**Dependence of the minimum direct gap of CdF2 (fluorite) on the thickness of a film with (111) faces and search for a target value**

Runs at different values of the thickness of a film with (111) faces were performed with rVV10 in VASP 6.6.1 in order to bring the minimum direct gap of CdF2 (fluorite) to 3.30 eV, within 0.01 eV. Prior to these calculations, all structures had been relaxed with r2SCAN. Runs can be carried out at 6.2, 9.3, 12.5 and 15.6 Å and at no other settings.

Starting at 6.2 Å, the calculation yields 3.38 eV. With the first run placed at the extreme setting and its value too high, all remaining candidates lay on one side. Of these, 9.3 Å was calculated next and yielded 3.30 eV. Since the deviation from 3.30 eV is within the tolerance, this setting was accepted and the search was terminated after two runs.